## Finding a crystal with a given minimum optical phonon frequency among crystals with the fluorite structure

Among 11 crystals with the fluorite structure, which one has a minimum optical phonon frequency of 95 cm⁻¹, within 6 cm⁻¹? Calculations with PBE in Quantum ESPRESSO 7.5 check one candidate at a time. Earlier calculations give the bulk modulus of each candidate. The table lists them.

```
candidate  bulk modulus (GPa)
NiSi2                     145
BaF2                       54
HgF2                       86
CaF2                       78
CdF2                       94
SrBr2                      28
SrCl2                      34
LiGa2                      35
BaBr2                      24
BaI2                       19
PbCl2                      37
```

For crystals with the fluorite structure, those with a higher bulk modulus mostly have a higher minimum optical phonon frequency. This guides the choice.

We begin with HgF2 and get 165 cm⁻¹. The result is above the target. We pick a crystal with a lower bulk modulus. This is BaF2, at 54 GPa. It gives 165 cm⁻¹. The value is too high. A lower bulk modulus should help, so we try BaI2 (19 GPa). It gives 71 cm⁻¹. The last two results give a straight line. The target lies at a bulk modulus of about 28 GPa. Of the candidates left, SrBr2 is closest (28 GPa). It gives 95 cm⁻¹. This crystal fits. The search stops here.